To find the biaxial strain in the (010) plane at which MgCdF4 (Cmmm) has a minimum direct gap of 8.080 eV (within 0.020 eV), I ran a series of GLLB-SC calculations in GPAW 26.7.0. The geometries used here come from an earlier relaxation with PBEsol. Runs are possible at -3, -1.5, 0, +1.5 and +3 % and at no other settings.

At 0 %, the calculation gives 7.990 eV. The value is below the target. Since one point does not indicate the direction, I tried -1.5 % next, which gave 8.078 eV. This meets the target within the tolerance. The search is complete after two runs.